### Finding the right strain along [0001] under uniaxial stress for a target density in Ga2In2AsP3 (R3m)

For Ga2In2AsP3 (R3m), I searched for the strain along [0001] under uniaxial stress that sets its density to 4.734 g/cm³, within 0.008 g/cm³, using PBEsol in VASP 6.6.1. Only the following settings could be computed: -3, -1.5, 0, +1.5 and +3 %.

My first run, at 0 %, gives 4.774 g/cm³. So far the value was too high. It is well established that stretching a crystal usually lowers its density, so the next setting to try was +1.5 %, and it gave 4.734 g/cm³. Since this is within the tolerance, there was no need for another run.